Which of these 13 crystals of four elements reaches an effective hole mass of 0.384 mₑ, within 0.070 mₑ? We find out by running r2SCAN in GPAW on one candidate after another.

Here is the minimum direct gap for each candidate, taken from earlier calculations.

| candidate | structure | minimum direct gap (eV) |
|---|---|---|
| In5PS4Cl2 | Amm2 | 1.15 |
| AlInCu2O4 | P2/m | 1.50 |
| ZrAl2PbO6 | I-42m | 3.10 |
| Cs2Sn2BrCl5 | I4/mmm | 0.81 |
| Cs2CaV4O12 | P4/mmm | 2.83 |
| CaHfAl2O6 | R32 | 4.47 |
| Y3AgAs2Te2 | P-4m2 | 1.56 |
| Mg2ZnCdSe4 | Cm | 2.00 |
| Sr2ZrTiO6 | Fm-3m | 2.92 |
| Tl2CdSe2O6 | R-3m | 3.47 |
| TiAl2PbO6 | P4/mmm | 1.13 |
| Ba2ZrSnO6 | Fm-3m | 4.81 |
| Hf2SiSnO8 | Pmmm | 2.68 |

Among crystals of four elements, a larger minimum direct gap mostly goes with a larger effective hole mass, according to earlier results. That helps us pick the next candidate. The first candidate is Cs2Sn2BrCl5, and its effective hole mass comes out as 0.088 mₑ. Too low, so we move to a larger minimum direct gap and try AlInCu2O4 (1.50 eV), which gives 1.141 mₑ. A linear estimate from the last two results points to a minimum direct gap of roughly 1.00 eV. The closest remaining candidate is TiAl2PbO6, at 1.13 eV, which gives 0.400 mₑ. That matches 0.384 mₑ within the tolerance, so this crystal is our answer.